Searching crystals that contain selenium for a target band gap

Candidates from a set of 14 crystals that contain selenium are calculated one at a time with HSE06 in VASP, until one shows a band gap of 2.021 eV within 0.090 eV.

Each candidate's mean atomic mass, known in advance, appears in the table below.

```
candidate      structure  mean atomic mass (u)
Ge4Te3Se              Pm                  94.0
Mg5TeSe2S2            Cm                  47.1
AlAgSe2             P3m1                  73.2
MgHg3Se2S2           R3m                 106.0
Zn4AlGaAg2Se8       Amm2                  75.4
SrSe           CsCl type                  83.3
ZnHg2PbSe4           R3m                 123.7
CdAg2GeSe2S2        Fmm2                  77.9
MnBe3Se4           P-43m                  49.7
ZnCuAgSiSe4          I-4                  72.6
NaMg2AlSe4         I-42m                  51.8
AlHgSbSe             R3m                 107.1
Zn2BeTeSe2          P3m1                  70.9
Pb2SeS              R-3m                 131.4
```

Among crystals that contain selenium, a higher mean atomic mass mostly goes with a smaller band gap in earlier results. We use this trend to choose the next candidate.

Starting with MgHg3Se2S2, we find a band gap of 0.469 eV. To bring the value up, we select Zn2BeTeSe2, whose mean atomic mass of 70.9 u is lower, and obtain 2.318 eV. The straight line through the last two results meets the target at a mean atomic mass of about 76.5 u, so Zn4AlGaAg2Se8, with 75.4 u, comes next. It gives 1.972 eV. This crystal meets the requirement, and no further candidates need checking.